**Matching a wanted band gap across crystals of space group R3**

Using VASP 6.6.1 with HSE06, the workflow calculates the band gap of 11 crystals of space group R3 one by one until it finds a value of 5.1 eV, within 0.2 eV. The geometries entering the workflow had already been relaxed using r2SCAN, not the method of the property calculations.

For all candidates the mean atomic mass is known in advance, as the following table shows.

| candidate | mean atomic mass (u) |
|---|---|
| LiTi2BiO6 | 41 |
| ScAl2GaSe6 | 64 |
| Co3IrSi4 | 60 |
| ScAl2GaS6 | 36 |
| Li2SbAsO6 | 31 |
| ScAl2GaO6 | 26 |
| Cd2Ge2Br3N3 | 65 |
| InCuSi2O6 | 33 |
| Ga2BN3 | 32 |
| SnSbPS6 | 52 |
| RbKSn8P6O24 | 41 |

For crystals of space group R3, a higher mean atomic mass has mostly been found together with a smaller band gap in earlier results. The search uses this to decide which candidate to calculate next.

1. The first candidate is RbKSn8P6O24, whose band gap comes out as 4.8 eV.
2. This is too low, so the next candidate should have a lower mean atomic mass. The choice is ScAl2GaS6, whose mean atomic mass is 36 u, and it gives 2.5 eV.
3. Against the rule of thumb, the result for ScAl2GaS6 lies further from the target than before, so the mean atomic mass does not account for everything. The search proceeds. With the last result too low, ScAl2GaO6 is chosen next for its lower mean atomic mass of 26 u. Its calculation gives 6.5 eV.
4. From the last two points, a linear estimate suggests a mean atomic mass of roughly 30 u. The candidate nearest to this is Li2SbAsO6, with 31 u, and its result is 5.2 eV.

Since the result lies within the tolerance around the target of 5.1 eV, this crystal is the one sought, and the search is complete.